Runs with PET-OMat-S in UPET determine at which strain along [111] under uniaxial stress the mean nearest-neighbour distance of SiSn (zinc blende) comes to 2.6334 Å, within 0.0006 Å. No settings other than -1, 0, +1 and +2 % are available for runs.

A first run at 0 % yields 2.6291 Å.

So far the result is too low, and because stretching a crystal usually moves its atoms apart, the search moves to +2 %: 2.6346 Å.

The target is enclosed by the runs at 0 % and +2 %. The run at +1 % yields 2.6317 Å.

No available setting gives 2.6334 Å within the tolerance. It falls between the results for +1 % and +2 %, and the closer of these is +2 %, with 2.6346 Å. Linear interpolation suggests about +1.6 %.